The search covered 12 crystals of space group Pmma, and the aim was a Young's modulus of 59.68 GPa, within 10.00 GPa. The Young's modulus was obtained for each candidate in turn with SevenNet-l3i5 in SevenNet. Previous calculations supplied the formation energy of all candidates, which are set out in the following table.

| candidate | formation energy (eV/atom) |
|---|---|
| Sr2SiGeO6 | −2.44 |
| HfCoSi2 | −0.46 |
| PtW | −0.27 |
| SiSn | 0.13 |
| NiCuSn2 | −0.13 |
| WMoN2 | −0.33 |
| TaNbN2 | −1.09 |
| Ni2CuGe2 | −0.24 |
| MnCoTe2 | −0.02 |
| CrFeTe2 | 0.02 |
| TaNbC2 | −0.49 |
| HfRuSi2 | −0.55 |

In choosing among the candidates, use was made of earlier results for crystals of space group Pmma: those with a higher formation energy had mostly shown a lower Young's modulus.

1. A first calculation, for HfCoSi2, gave a Young's modulus of 164.82 GPa.
2. The result exceeded the target, and a candidate with a higher formation energy was chosen, CrFeTe2 at 0.02 eV/atom. This gave 82.97 GPa.
3. This was too high, so a crystal with a higher formation energy was taken next: SiSn, whose formation energy was 0.13 eV/atom. It gave 63.78 GPa.

With this, the crystal in question had been found, and the search concluded.